Among 10 crystals of three elements, we look for one with a minimum direct gap of 1.171 eV, within 0.100 eV, calculating the minimum direct gap with r2SCAN+D4 in VASP 6.6.1 for one candidate at a time.

The following table collects the formation energy for each candidate, as obtained in earlier calculations.

```
candidate  structure  formation energy (eV/atom)
GaInS2        P6_3mc                     -0.7441
Ga4Se3S         P3m1                     -0.7056
ZnSiN2           R3m                     -0.7311
Lu2SO2         P-3m1                     -3.5484
Ga2TeSe       P6_3mc                     -0.5186
BiSCl           Pnma                     -0.8426
NaHO            Pbcm                     -1.4890
InBiTe3          R3m                     -0.3202
Sb2Te2Se        R-3m                     -0.2001
NaInCl4         P3m1                     -1.3021
```

We are guided by earlier results for crystals of three elements, in which a higher formation energy mostly came with a smaller minimum direct gap. The first candidate is Ga4Se3S, with a minimum direct gap of 1.535 eV. The result exceeds the target, which points to a higher formation energy. We therefore take InBiTe3 (-0.3202 eV/atom) and obtain 1.123 eV. That result lies within the tolerance, which makes this crystal the one sought. The search took two runs in total.